Which of 12 crystals that contain carbon has a density of 7.117 g/cm³, within 0.400 g/cm³? Candidates are calculated one at a time, using PET-OMAD-S in UPET. The table below gives the known mean atomic mass of each candidate.

```
candidate  structure  mean atomic mass (u)
Si7SnC8        F-43m                  25.7
TaWSi2C4      P222_1                  58.6
ZrSi5Ge5C         Cm                  50.6
CsTi2PC         P4mm                  54.3
SiGeC4N8       P-43m                  18.6
TiSiC2         P-4m2                  25.0
HfNb3C4        P-43m                  63.2
Si7C            Amm2                  26.1
Zr3Ti2C5        C2/m                  42.9
Ta4MoC5         C2/m                  88.0
ZrTaWC3         P3m1                  82.0
Nb4CN         P2_1/m                  66.3
```

Earlier results cover crystals that contain carbon. In these, the density is mostly higher where the mean atomic mass is higher. The search uses this as a guide. First up: TiSiC2, with a calculated density of 3.563 g/cm³. The result is too low. Next is Zr3Ti2C5, with a higher mean atomic mass (42.9 u). It gives 6.122 g/cm³. Fitting a straight line to the last two points gives a mean atomic mass of about 49.9 u. ZrSi5Ge5C, at 50.6 u, is the nearest match left. It yields 4.185 g/cm³. The rule of thumb fails for ZrSi5Ge5C. The result moved away from the target. The mean atomic mass is only a partial guide. Since the value is too low, we move to a higher mean atomic mass. The candidate is Nb4CN (66.3 u), which gives 8.098 g/cm³. The linear estimate calls for a mean atomic mass near 62.4 u. The closest remaining candidate is HfNb3C4, with 63.2 u. The result is 7.364 g/cm³. This crystal meets the target of 7.117 g/cm³. The search stops.